### Selecting a crystal by band gap from crystals that contain indium

Which of 9 crystals that contain indium has a band gap of 1.906 eV, within 0.050 eV? The band gap is calculated with PBE in FLEUR, one candidate at a time. Structural relaxation preceded these calculations and used PBEsol.

Known values of the mean atomic mass for all candidates:

<table>
<tr><th>candidate</th><th>structure</th><th>mean atomic mass (u)</th></tr>
<tr><td>GaIn2P3</td><td>P3m1</td><td>65.38</td></tr>
<tr><td>NaInTe2</td><td>I4/mcm</td><td>98.25</td></tr>
<tr><td>NaInSe2</td><td>R-3m</td><td>73.94</td></tr>
<tr><td>ScZnInC2</td><td>P-4m2</td><td>49.84</td></tr>
<tr><td>InAgPdRe</td><td>F-43m</td><td>128.83</td></tr>
<tr><td>Sc2InN3</td><td>I-4m2</td><td>41.13</td></tr>
<tr><td>GaIn3P4</td><td>Pmm2</td><td>67.26</td></tr>
<tr><td>Sc2GaInN4</td><td>I4/mmm</td><td>41.31</td></tr>
<tr><td>Al5InN6</td><td>P3m1</td><td>27.81</td></tr>
</table>

For crystals that contain indium, earlier results link a higher mean atomic mass to a smaller band gap in most cases. The choice of the next candidate follows this trend.

For the first candidate, GaIn2P3, the band gap comes out as 0.614 eV. The result is too low. A crystal with a lower mean atomic mass follows, Sc2InN3 at 41.13 u, and gives 1.934 eV. This crystal meets the target of 1.906 eV within the tolerance and is the one that was looked for.